Target for this series: a lattice parameter a of 4.1002 Å for CdS (wurtzite), within 0.0040 Å, by adjusting the pressure. Calculations are done with PBEsol in Quantum ESPRESSO 7.5. No settings other than 0, 1, 2 and 4 GPa could be computed in this series.

At 0 GPa, the result was 4.1303 Å.

The present result is too high, and because pressure usually shortens the lattice parameters, the appropriate side of the range is clear. The next run, at 1 GPa, returned 4.1093 Å.

The last step went in the right direction but not far enough. The next run, at 2 GPa, gave 4.0883 Å.

No available setting gives a result within the tolerance. The two settings on either side of the target of 4.1002 Å are 1 GPa and 2 GPa, and the closer of them is 1 GPa, which gave 4.1093 Å. Linear interpolation between their results indicates a setting of about 1.4 GPa.